Finding the biaxial strain in the (10-10) plane at which NiPd (WC type) reaches a given in-plane stress

Using PBE in GPAW 26.7.0, we search for the biaxial strain in the (10-10) plane at which the in-plane stress of NiPd (WC type) lies within 0.400 GPa of -1.747 GPa. We are restricted to the settings -1.5, -0.75, +0.75 and +1.5 %, and no other runs can be performed.

Our first run is made at +0.75 %, and it gives 1.794 GPa.

So far the value is too high. Since more stretching needs more tensile stress, the next setting should lie on the side that corrects this, and we therefore try -1.5 %, which gives -3.775 GPa.

A linear estimate from the last two points puts the target at roughly -0.68 %, so the next run is at -0.75 %, the nearest setting we can use. It yields -1.861 GPa.

The result lies within the tolerance, and the search for -1.747 GPa is complete after three runs.